Al4NiCuIr2 (Cmmm): volume per atom as a function of strain along [010] under uniaxial stress

This entry seeks the strain along [010] under uniaxial stress at which Al4NiCuIr2 (Cmmm) has a volume per atom of 12.801 Å³. A deviation of 0.006 Å³ is accepted. The runs use PBEsol in Quantum ESPRESSO. The permitted settings are -1.2, 0, +1.2 and +2.4 %. Runs at other settings are not possible.

Run one is at 0 %. It gives 12.835 Å³. The result up to now is too high. The relevant fact is that stretching a crystal usually gives it more volume. This points toward -1.2 %. At -1.2 % the value is 12.799 Å³. This value counts as a match for the target of 12.801 Å³. The search ends here.